At which biaxial strain in the (001) plane does the density of NbNi3 (Pmmn) reach 9.11 g/cm³, within 0.01 g/cm³? We answer this with PET-MAD-S 1.6 calculations in UPET. Calculations are available only at -0.75, 0, +0.75 and +1.5 %.

Starting from 0 %, the calculation gives 9.26 g/cm³. The value obtained so far is too high. It is known that stretching a crystal usually lowers its density, so the search moves to +1.5 % and obtains 9.10 g/cm³. The result is close enough to the target of 9.11 g/cm³, so no further runs are needed.